At which strain along [001] under uniaxial stress does the birefringence of PbClF (P4/nmm) come to -0.112, within 0.003? We answer this with PBEsol calculations in Quantum ESPRESSO 7.5. Calculations are available only at -4.5, -3, -1.5 and 0 %.

Starting at 0 %, we obtain -0.136.
At the extreme setting the first result was too low, which leaves settings on one side only. The next run, at -1.5 %, gave -0.120.
The last step went the right way, yet not far enough. A further run at -4.5 % gives -0.089.
Since the results at -4.5 % and -1.5 % bracket the target, we run at -3 %, between the two, and obtain -0.106.
Neither -3 % nor -1.5 % reaches -0.112 within the tolerance, although the two neighbouring settings bracket it. A linear fit through both results gives about -2.4 %. The best available setting is -3 %, with -0.106.